# Searching crystals that contain yttrium for a given effective electron mass

The search covers 10 crystals that contain yttrium. Target: an effective electron mass of 0.333 mₑ, within 0.060 mₑ. Each candidate is calculated in turn, with RPBE in VASP 6.6.1. The structures were relaxed beforehand with PBEsol. The table lists the band gap for each candidate. The values come from earlier calculations.

| candidate | structure | band gap (eV) |
|---|---|---|
| YNbO4 | P4/nbm | 3.659 |
| YSc2In2N5 | R-3m | 1.381 |
| YScHf2O7 | C2 | 4.840 |
| Y2ScAlIn4N8 | P3m1 | 0.950 |
| Y2Ge2Te5 | P-3m1 | 0.936 |
| YSc2Ga2N5 | R-3m | 1.003 |
| LaYSc2O6 | R3 | 4.229 |
| Y6ScGaN8 | C2/m | 0.379 |
| YAlN2 | P3m1 | 2.059 |
| YSc2Al2N5 | R-3m | 0.455 |

Among crystals that contain yttrium, a larger band gap mostly goes with a larger effective electron mass. Earlier results show this. The choice of candidate follows it.

The opening candidate, YScHf2O7, yields 0.546 mₑ. The result exceeds the target. So the search moves to a smaller band gap, picking LaYSc2O6 (4.229 eV). The result is 1.642 mₑ. Against expectation, LaYSc2O6 moved the result away from the target. The band gap does not explain everything. Being too high, the result calls for a smaller band gap. YAlN2, with 2.059 eV, gives 0.321 mₑ. This is the crystal that was looked for. The search took three runs.